The aim is to find, among 14 crystals of space group Pm, one with a shear modulus of 103 GPa, within 3 GPa. Candidates are calculated one after another with PET-OMat-S in UPET 0.3.1.

Known values of the volume per atom, from earlier calculations, are listed for each candidate below.

```
candidate	volume per atom (Å³)
Si5Ge6Sn	23.11
GaIn3Sb4	34.92
ScInN2	12.28
CoCuAu2Pd2	15.14
Si7Sn	22.06
NiPd3SiGe3	15.52
HfTi2MoSi4	15.22
Al3In9S14	22.72
Pd3PtSi4	15.15
MgZn3Te2SeS	26.49
Pd4Ir4Si7Ge	15.01
HfTi2Ni2Si3	14.68
Ni2PtIrSi4	13.53
HfMoN	13.65
```

Previous results for crystals of space group Pm suggest a link: a larger volume per atom mostly comes with a lower shear modulus. The choice of candidates follows this.

The first candidate is Pd3PtSi4. Its shear modulus comes out as 59 GPa. That is too low, so the next candidate has a smaller volume per atom: ScInN2, with 12.28 Å³. It gives 101 GPa. This crystal is the one that was looked for, and the search ends after two runs.